Target: volume per atom of PbTe (NiAs type) equal to 33.17 Å³ within 0.10 Å³, varying biaxial strain in the (001) plane. Method HSE06, code VASP. Only -4.5, -3, -1.5 and 0 % can be run, and nothing in between.

A first run at −3 % yields 33.86 Å³.

Current result: too high. Stretching a crystal usually gives it more volume, so the correction points one way, and −4.5 % is the next run. It gives 33.24 Å³. That is within the tolerance of the target, so the search stops here after two runs.